At which shear strain between [100] and [001] does Sb2SeSI2 (Pmn2_1) reach a mean nearest-neighbour distance of 2.7607 Å, within 0.0005 Å? We settle this with PBE+D3(BJ) calculations done in VASP. The setup allows runs at 0, +1.8, +3.6 and +5.4 % only, and nothing in between.

The search begins at +3.6 %, with a result of 2.7571 Å. The value is below the target. With only one point we cannot yet see the direction, so the next run was at +1.8 %, giving 2.7607 Å. This lies close enough to the target value of 2.7607 Å, so no further runs are needed.